Search over biaxial strain in the (111) plane for a chosen band gap of Na3ClO (Pm-3m)

This search looks for the biaxial strain in the (111) plane that brings the band gap of Na3ClO (Pm-3m) to 1.96 eV, to within 0.01 eV, using PBEsol calculations in VASP. The workflow accepts -2, -1, 0, +1 and +2 % as settings and no others.

The search starts at 0 %, where the result is 2.07 eV. Too high, but a single run cannot show which way to move. The second run, at +2 %, yields 1.96 eV. The target of 1.96 eV is met within the tolerance after two runs.